Here the target is a density of 6.63 g/cm³ for ZnSnO3 (R-3), within 0.01 g/cm³, and the quantity we vary is the biaxial strain in the (0001) plane. Calculations are done with PBEsol in GPAW. Keep in mind that calculations are available only at 0, +1, +2 and +3 %, so the answer has to be one of these settings.

A first run at 0 % gives 6.78 g/cm³. So far the result is too high. Recall that stretching a crystal usually lowers its density. Following that, we try +2 % next and obtain 6.64 g/cm³. This is within the tolerance, so the search stops here.